Strain along [0001] under uniaxial stress as a handle on the minimum direct gap of Cd3Te2Se (P3m1)

Let's find, for Cd3Te2Se (P3m1), the strain along [0001] under uniaxial stress at which the minimum direct gap is 0.351 eV, allowing 0.008 eV either way. The calculations are done with LDA in GPAW. Here the choice is fixed in advance: a run is possible at -3.6, -2.4, -1.2 and 0 % and at no other setting.

First we try 0 %, which gives 0.194 eV. Look at where we started: an end of the range, and the value was already too low. Only one direction is left, so we go to −1.2 %, which gives 0.244 eV. From a linear estimate based on the last two runs, the target should be near −3.8 %, so the next run is at −3.6 %, the nearest available, giving 0.351 eV. That is within the tolerance, so we stop.